At what pressure does the lattice parameter a of Ta2HgMo (Heusler) reach 6.462 Å, to within 0.005 Å? We answer this with calculations using PBEsol in VASP. Runs are available only at 0, 4, 8 and 12 GPa, and no intermediate settings may be used.

Starting at 0 GPa, we find 6.540 Å.

So far the value is too high. Since pressure usually shortens the lattice parameters, the next setting should lie on the side that corrects this, and we therefore try 8 GPa, which gives 6.464 Å.

This falls within the tolerance, and with it the search ends after two runs in all.